**Selecting from crystals of space group P3m1 by entropy at 298 K**

We calculate the entropy at 298 K of 8 crystals of space group P3m1 one after another, with PET-OMAD-S in UPET 0.3.1, until one lands within 0.9 J/(K·mol of atoms) of 20.2 J/(K·mol of atoms).

The table gives the known mean atomic mass of each candidate.

| candidate | mean atomic mass (u) |
|---|---|
| AlB2SbP2 | 39 |
| Zn2CdTeSe2 | 88 |
| InAlN2 | 42 |
| Si3Sn | 51 |
| GaIn2Sb3 | 111 |
| Al3P2N | 26 |
| B2PN | 17 |
| YScInN3 | 48 |

In crystals of space group P3m1, a higher mean atomic mass usually comes with a higher entropy at 298 K, according to earlier results. The search relies on this. We start with Si3Sn. Its entropy at 298 K comes out as 26.7 J/(K·mol of atoms). Since the value is too high, we choose Al3P2N, whose mean atomic mass is lower at 26 u. Its result is 19.9 J/(K·mol of atoms). The result matches the target of 20.2 J/(K·mol of atoms) within the tolerance. This is the crystal the search looks for.